## Finding a chosen estimated Vickers hardness among crystals that contain tin

Here the question is which of 10 crystals that contain tin gives an estimated Vickers hardness of 4.49 GPa. A deviation of 0.40 GPa is allowed. The estimated Vickers hardness is calculated candidate by candidate, using PET-OMat-S in UPET.

Each candidate's mean nearest-neighbour distance comes from an earlier calculation. The table gathers these values.

```
candidate   structure  mean nearest-neighbour distance (Å)
Si6Ge3Sn2C         Cm                                 2.30
GeSn5C4          Imm2                                 2.26
Sn3N4           Fd-3m                                 2.15
Si4GeSn3        P-43m                                 2.53
Si8Ge2SnC          Cm                                 2.25
SiGe2Sn3C2       Cmm2                                 2.18
Si6SnC7         I-4m2                                 1.92
SiGeSn2         P-4m2                                 2.65
Si4GeSn          Imm2                                 2.44
Si4GeSn          P3m1                                 2.41
```

Among crystals that contain tin, a larger mean nearest-neighbour distance mostly goes with a lower estimated Vickers hardness. Earlier results show this. We use it to pick the next candidate.

1. Start with Si8Ge2SnC. The calculation gives 7.76 GPa.
2. The result is above the target. A crystal with a larger mean nearest-neighbour distance is needed. Si4GeSn (P3m1) has a mean nearest-neighbour distance of 2.41 Å, and it gives 6.86 GPa.
3. The value is too high. The next crystal, Si4GeSn3, has a larger mean nearest-neighbour distance: 2.53 Å. It gives 5.67 GPa.
4. A linear estimate points to a mean nearest-neighbour distance of roughly 2.65 Å. Of the remaining crystals, SiGeSn2 is closest, with 2.65 Å. The calculation gives 4.68 GPa.

The search ends here. This crystal is the one sought.